Here is our question. At which pressure does the density of Mg4SiSnO8 (P2/m) reach 4.58 g/cm³, within 0.01 g/cm³? We answer it with rigid-ion Morse calculations in LAMMPS. Keep in mind that only a few settings are available. They are 0, 3, 6 and 12 GPa.

At 0 GPa, the first calculation yields 4.29 g/cm³. The current value is too low. Here the physics helps, since pressure raises the density. The next setting is therefore 6 GPa. It gives 4.45 g/cm³.

The last two runs define a straight line. That line hits the target near 10.9 GPa. We run at 12 GPa, the nearest setting, and obtain 4.59 g/cm³. The result is close enough to the target of 4.58 g/cm³. We can stop the search now.